I want the c-axis product of resistivity and mean free path of TaAl3 (I4/mmm) to come to 40.16 ×10⁻¹⁶ Ω m², within 0.30 ×10⁻¹⁶ Ω m², and I search for the pressure that achieves this with PBEsol calculations in VASP. Runs are available at 0, 4, 8 and 16 GPa and at no other setting.

My first run, at 16 GPa, gives 46.88 ×10⁻¹⁶ Ω m². Too high on the first run, at a setting that cannot be pushed further: so the remaining candidates all lie on one side. The next run uses 8 GPa and gives 43.43 ×10⁻¹⁶ Ω m². Drawing a straight line through the last two results, I expect the target near 0.4 GPa. I run the closest available setting, 0 GPa, and get 40.32 ×10⁻¹⁶ Ω m². The result lies within the tolerance, so I am done after three runs.